This search looked for the biaxial strain in the (001) plane that gave C (diamond) an in-plane stress of -12.96 GPa, within 2.00 GPa. The in-plane stress was calculated with AIREBO, using LAMMPS. Because runs were possible at -2, -1, +1 and +2 % only, the search was restricted to this set of settings.

A first run was made at +2 %. It gave 21.54 GPa. At this point the value was too high. From physics, more stretching needs more tensile stress. Following this, +1 % was run next and gave 11.43 GPa. A straight line through the last two runs reached the target at about -1.4 %. The nearest available setting was -1 %, which gave -12.64 GPa. This was within the tolerance of the target, so the search ended.